**The biaxial strain in the (001) plane at which Ni2Pt2SiGe3 (Pm) reaches a target mean nearest-neighbour distance**

We ask at which biaxial strain in the (001) plane the mean nearest-neighbour distance of Ni2Pt2SiGe3 (Pm) reaches 2.3517 Å within 0.0010 Å, and answer this with PBEsol calculations in VASP. We compute this quantity only at -3, -1.5, 0, +1.5 and +3 %.

Starting at 0 %, we obtain a value of 2.3641 Å. Because stretching a crystal usually moves its atoms apart and the present value is too high, we choose -3 % as the next setting. It gives 2.3512 Å.

With this value inside the tolerance around the target of 2.3517 Å, the search concludes. Between the runs, an interpolation gives exactly 2.3517 Å at roughly -2.88 %.